**Zn3GaInO6 (R3m): strain along [0001] under uniaxial stress needed for a given density**

Zn3GaInO6 (R3m), density. Want 6.05 g/cm³, within 0.01 g/cm³. Will scan strain along [0001] under uniaxial stress. PET-MAD-S 1.6 calculations in UPET 0.3.1. We can compute at -3, -1.5, 0, +1.5 and +3 % and at no other settings.

Started at -1.5 %. Result: 6.17 g/cm³.

Value too high at this point. Stretching a crystal usually lowers its density, so we try 0 % next. The run gives 6.13 g/cm³.

A line through the last two points hits the target near +3.0 %. Closest option is +3 %. Got 6.05 g/cm³.

The result is within the tolerance. The search is finished after three runs.